The task is to find the biaxial strain in the (001) plane at which Ti2Sn3Se5S5 (Cm) has a minimum direct gap of 0.455 eV, to within 0.010 eV. Calculations with r2SCAN+D3(BJ), run in VASP, are used for this. The admissible settings are 0, +1.5, +3 and +4.5 %, and no values between them are computed.

The first run, at 0 %, gives 0.753 eV. An extreme setting was used first, and the value it produced is above the target. Because no setting lies further out, the search proceeds inward to +3 %, which gives 0.571 eV. A straight line through the last two runs reaches the target at about +4.9 %. The nearest available setting is +4.5 %, which gives 0.462 eV. The target is reached within the tolerance after three runs, and the search ends here.

The table below lists all runs described above, in the order in which they were made.

| strain (%) | minimum direct gap (eV) |
|---|---|
| 0 | 0.753 |
| 3 | 0.571 |
| 4.5 | 0.462 |